### Searching crystals of three elements for a target band gap

The question is which of 8 crystals of three elements has a band gap of 1.602 eV, within 0.100 eV. We calculate the band gap for one candidate at a time, with HSE06@PBE in GPAW 26.7.0. All structures come from a preceding relaxation carried out with r2SCAN. For every candidate, the mean atomic mass is known beforehand. It is given in the following table.

```
candidate  structure  mean atomic mass (u)
Ca2PF          P-3m1                 32.53
NbAlO4          Cmmm                 30.65
Li2BrCl        Fd-3m                 32.31
Pb2TeSe         P4mm                155.24
NaLi3H4         Pmmm                  5.98
AlGa2P3           Cc                 43.23
YNbO4          P-4m2                 40.97
AlInP2         P-4m2                 50.94
```

Previous results for crystals of three elements suggest a rule we can use here: a higher mean atomic mass mostly comes with a smaller band gap. We pick candidates accordingly. We start with NaLi3H4 and obtain a band gap of 4.393 eV. We are above the target and go to a higher mean atomic mass: the calculation for AlGa2P3, with a mean atomic mass of 43.23 u, yields 2.291 eV. From a linear estimate through the two most recent results, the target should lie at a mean atomic mass of about 55.44 u. The next candidate is AlInP2, with 50.94 u, and it gives 2.136 eV. The result is above the target. We therefore choose a candidate with a higher mean atomic mass, namely Pb2TeSe (155.24 u), and obtain 0.683 eV. The search ran for four runs and did not find the wanted crystal. Both the rule that steered it and the results so far call for a mean atomic mass between 50.94 u and 155.24 u. The list of untried candidates contains no crystal with a mean atomic mass in that range. The closest result was that of AlInP2, 2.136 eV.